This search looks for the biaxial strain in the (010) plane that brings the density of TiVN2 (Pmm2) to 5.8 g/cm³ within 0.1 g/cm³, using tblite 0.8.0 with GFN1-xTB. Only the following settings are available for runs: -1, 0, +1 and +2 %.

Our first setting is 0 %, which gives 6.1 g/cm³.

We know that stretching a crystal usually lowers its density. With the current value too high, the workflow steps to +1 % and obtains 6.0 g/cm³.

That moved in the right direction, though not far enough. The next run is at +2 %, further on, and gives 5.8 g/cm³.

This meets the target within the tolerance. The search took three runs in total.

All runs are summarised in the following table, kept in the order in which they ran.

| strain (%) | density (g/cm³) |
|---|---|
| 0 | 6.1 |
| 1 | 6.0 |
| 2 | 5.8 |